A screen of crystals of space group R3m that contain sulfur for a chosen band gap

The task is to find, among 13 crystals of space group R3m that contain sulfur, a crystal with a band gap of 0.288 eV within 0.060 eV. We calculate one candidate after another with PBEsol, using VASP 6.6.1. The following table shows the formation energy of the candidates, which earlier calculations provide.

```
candidate   formation energy (eV/atom)
BePbSeS                         -0.454
Zn5Te2SeS2                      -0.559
In4CdAs4S                       -0.268
AuBiSeS                         -0.114
CuSiSbS                         -0.159
ZnAlSbS                         -0.387
Pb7Se3S4                        -0.545
Hg5TeSe2S2                      -0.155
AlCuSO                          -1.098
Zn3CdSeS3                       -0.714
CdPb3Se3S                       -0.522
Tl3AsS3                         -0.289
MgZn4S5                         -0.924
```

Earlier results show a trend for crystals of space group R3m that contain sulfur. When their formation energy is higher, their band gap is mostly smaller, so I let this guide the choice.

1. The search opens with Pb7Se3S4, which gives 0.167 eV.
2. Because the result is too low, we move to a lower formation energy and choose Zn5Te2SeS2 (-0.559 eV/atom). Its result is 0.271 eV.

The search stops here, after two runs, because this crystal meets the target closely enough.